Volume per atom of AlGaNi6 (P4/mmm) as a function of pressure

This section determines the pressure at which the volume per atom of AlGaNi6 (P4/mmm) reaches 11.060 Å³, within 0.010 Å³. The question is answered by calculations with PET-OMat-S in UPET. The set of permitted settings comprises 0, 1.5, 3 and 4.5 GPa and nothing beyond these.

An initial calculation at 0 GPa yields 11.323 Å³.

It is known that pressure lowers the volume per atom. As the value at this stage is too high, the search proceeds to 3 GPa, which gives 11.145 Å³.

A straight line through the last two runs reaches the target at about 4.4 GPa. The nearest available setting is 4.5 GPa, which gives 11.064 Å³.

The target is thereby reached within the tolerance, and the search closes after three runs.

The following table summarizes all runs in the order in which they were performed.

```
pressure (GPa)  volume per atom (Å³)
0                             11.323
3                             11.145
4.5                           11.064
```